Which of 8 films with (11-20) faces has an electron affinity of 4.66 eV within 0.05 eV? Electron affinity is calculated one candidate at a time with MS2 in VASP. Structures were relaxed beforehand with PBEsol.

The band gap of the candidates, from earlier calculations:

```
candidate	crystal structure	film	band gap (eV)
AlGaInP3(11-20)	P3m1	5.9 Å	0.752
Al2SbAs(11-20)	P3m1	10.4 Å	1.277
MgGeN2(11-20)	P3m1	9.6 Å	0.979
AlGaO3(11-20)	R-3	9.8 Å	2.589
LaYO3(11-20)	P3m1	7.6 Å	3.087
SiGe(11-20)	P3m1	7.9 Å, H-capped	1.588
TiSiC2(11-20)	R3m	9.5 Å	0.940
Al2GaP2N(11-20)	P3m1	5.5 Å	0.885
```

Earlier results for films with (11-20) faces show that a larger band gap mostly goes with a smaller electron affinity. This guides the choice of candidates. First candidate: Al2SbAs(11-20), 3.95 eV. Below the target, so a smaller band gap is tried next. AlGaInP3(11-20), at 0.752 eV, gives 4.93 eV. A straight line through the last two results puts the target at a band gap of about 0.897 eV. Nearest among those left is Al2GaP2N(11-20) (0.885 eV), giving 4.63 eV. Match found after three runs: this crystal meets 4.66 eV within tolerance.